Finding the thickness of a film with (010) faces at which TaVO5 (P2_1/m) reaches a target surface energy

We now ask at which thickness of a film with (010) faces the surface energy of TaVO5 (P2_1/m) reaches 0.79 J/m², to within 0.01 J/m², and we answer this with calculations using r2SCAN in VASP 6.6.1. Here the choice is limited: a run can be performed at 3.7, 5.6, 7.5 and 9.3 Å, and at no other setting.

We begin at 3.7 Å, where the calculation yields 0.61 J/m².

The first run was made at one end of the range of settings, and its value came out too low. Only settings on one side of it are left to try, so we turn next to 7.5 Å, which gives 0.65 J/m².

Since the last step helped but did not reach the target, we go further, to 9.3 Å, where the calculation gives 0.79 J/m².

Since this is within the tolerance of the target, the search ends at this point.

It is helpful to see the whole sequence at once, so the table below gives each run described above in the order in which it was carried out.

```
thickness (Å)  surface energy (J/m²)
3.7                             0.61
7.5                             0.65
9.3                             0.79
```